Matching a target elastic constant C12 within a set of crystals that contain carbon

The task is to find, among 14 crystals that contain carbon, a crystal with an elastic constant C12 of 126.58 GPa within 4.00 GPa. We calculate one candidate after another with PET-OMat-S, using UPET.

The table below lists the formation energy for each candidate, taken from earlier calculations.

```
candidate  structure  formation energy (eV/atom)
SiGe3C           R3m                      0.4576
Mn4C           Pm-3m                     -0.0512
Nb6CN2         P-31m                     -0.7420
Li6CS          P-6m2                     -0.2991
Mn6ZnGeC2     P4/mmm                     -0.1264
Nb4GeC3     P6_3/mmc                     -0.5600
HfTi3WC5         R3m                     -0.7206
TiNbC2         P-6m2                     -0.1497
In4C3N         Pm-3m                      1.1809
NbSiC2           R3m                      0.1303
Zr3TaC4         R-3m                     -0.8783
CdHgC2S6         R-3                      0.1495
HfNb2CN2        P3m1                     -1.0493
Zr2NbCN2       P-3m1                     -1.2535
```

Among crystals that contain carbon, a higher formation energy mostly goes with a lower elastic constant C12, according to earlier results. This guides which candidate I pick next. For the first candidate, NbSiC2, we obtain 107.31 GPa. This is below the target, so we pick a crystal with a lower formation energy next: TiNbC2, with a formation energy of -0.1497 eV/atom. It gives 126.36 GPa. This matches 126.58 GPa within the tolerance, so the search ends here after two runs.